## Setting the band gap of HfNiSn (half-Heusler) by varying the biaxial strain in the (001) plane

At what biaxial strain in the (001) plane does the band gap of HfNiSn (half-Heusler) reach 0.69 eV, to within 0.01 eV? We answer this with G0W0@PBE calculations in VASP. Before these calculations, the structures were relaxed using PBEsol, which is not the method used for the values here. Since calculations could be done at 0, +1.2, +2.4 and +3.6 % only, the question must be answered among these values.

The first run, at 0 %, gives 0.94 eV. Starting from the end of the range gave a value that was too high. That leaves settings on one side only. With +1.2 % the result is 0.85 eV. Fitting a straight line to the last two runs puts the target at about +3.3 %. We take +3.6 %, as close as we can get, and find 0.69 eV. With 0.69 eV at +3.6 %, the target of 0.69 eV is met, after three runs.